This search goes through 10 crystals with the spinel structure to find one with a minimum direct gap of 1.9 eV, within 0.1 eV. The minimum direct gap is calculated with PBE in GPAW 26.7.0, one candidate at a time. The structures used here were relaxed beforehand with a different method, PBEsol.

The mean atomic mass of each candidate is already known, as listed in the table below.

| candidate | mean atomic mass (u) |
|---|---|
| Y2ZnSe4 | 80 |
| MgIn2O4 | 45 |
| MgGa2O4 | 33 |
| MgIr2O4 | 68 |
| MgAl2S4 | 30 |
| Y2MgSe4 | 74 |
| MgSc2S4 | 35 |
| MgRh2O4 | 42 |
| MgIn2S4 | 55 |
| Y2CdSe4 | 87 |

Earlier results for crystals with the spinel structure show that those with a higher mean atomic mass mostly have a smaller minimum direct gap. We can use this to guide the choice.

To start, we calculate MgAl2S4 and obtain 2.6 eV.

That is too high, so next is a crystal with a higher mean atomic mass: MgIn2O4, at 45 u. It gives 2.0 eV.

This is the crystal we were looking for, so the search is finished.